I look among 10 crystals of space group R-3m that contain phosphorus for one with an elastic constant C12 of 33.85 GPa within 3.00 GPa, calculating each candidate in turn with PBEsol in the unnamed plane-wave code. For each candidate, the volume per atom is available from earlier calculations:

\begin{tabular}{lr}
\hline
candidate & volume per atom (Å³) \\
\hline
K4PbP2 & 37.002 \\
In2SbP & 23.790 \\
CsCd4P3 & 25.280 \\
MgSn2P2 & 21.830 \\
Pb6As3P & 32.189 \\
Sr3P2O8 & 12.617 \\
TaNb3P4 & 15.814 \\
SrHfP2 & 21.858 \\
Ta2BP & 13.856 \\
In2AsP & 21.430 \\
\hline
\end{tabular}

Earlier results for crystals of space group R-3m that contain phosphorus show that those with a larger volume per atom mostly have a lower elastic constant C12. I used this to choose among the candidates. I start with In2SbP, whose elastic constant C12 comes out at 51.06 GPa. Too high, so next comes Pb6As3P with a larger volume per atom of 32.189 Å³, giving 35.83 GPa. So this crystal is the one I was looking for, found after two runs.